Here 13 crystals of space group P2 are checked one at a time for a lattice parameter a of 7.0505 Å, to within 0.0800 Å, using PET-MAD-S 1.6+D3(BJ) in UPET. The mean atomic mass of every candidate is already known and listed below.

| candidate | mean atomic mass (u) |
|---|---|
| ZrHfF8 | 42.2 |
| Zn2AsBr | 71.4 |
| GaCuW2O8 | 52.4 |
| TiBr2Cl2 | 55.7 |
| ZrTiCl8 | 42.3 |
| ZrHfBr8 | 90.9 |
| Al2AsPSe4S4 | 50.3 |
| HfSnCl8 | 58.1 |
| ZrHfBr4Cl4 | 73.1 |
| ZrHfI8 | 128.5 |
| AlInAg2W4O16 | 56.2 |
| ZrHfCl8 | 55.3 |
| Sc5AlIn2N8 | 37.1 |

Among crystals of space group P2, a higher mean atomic mass has mostly gone with a larger lattice parameter a in earlier results. That guides the choice here.

First up is HfSnCl8, with a lattice parameter a of 6.2000 Å.

The result is too low. We move to ZrHfBr8, whose mean atomic mass is higher at 90.9 u, and get 6.5687 Å.

That is below the target. A crystal with a higher mean atomic mass should help, so ZrHfI8 (128.5 u) is next, giving 7.0611 Å.

That fits the target of 7.0505 Å. The crystal is found after three runs.